The task is to find the pressure at which Mg2ZnCdO4 (R-3m) has a c-axis lattice thermal conductivity at 300 K of 8.6 W/(m K), to within 0.2 W/(m K). Calculations with r2SCAN, performed in VASP 6.6.1, provide the answer. The setup permits calculations at 0, 5, 10 and 15 GPa, and no other values can be chosen.

The first run, at 0 GPa, gives 5.7 W/(m K). An extreme setting was tried first. Its result falls short of the target, which leaves settings on one side only. Next: 5 GPa, with 7.2 W/(m K). The last two runs suggest, by a linear estimate, a setting of about 9.7 GPa. The closest one available is 10 GPa, and it yields 8.7 W/(m K). Since this is within the tolerance, the search is complete.